At which biaxial strain in the (001) plane does the band gap of PHF2 (P2_12_12_1) reach 3.30 eV, within 0.01 eV? TPSS calculations in VASP answer this. All crystal structures are those relaxed with r2SCAN+D3(BJ) before the present runs. The answer is limited to the computed settings, which are -2.25, -1.5, -0.75 and 0 %.

At 0 %, the starting point, the result is 3.41 eV. A value above the target at the end of the range leaves only one direction open. The run with -0.75 % comes next and gives 3.36 eV. A straight line through the last two runs reaches the target at about -1.65 %. The nearest available setting, -1.5 %, gives 3.30 eV. The result lies within the tolerance, and the search stops here.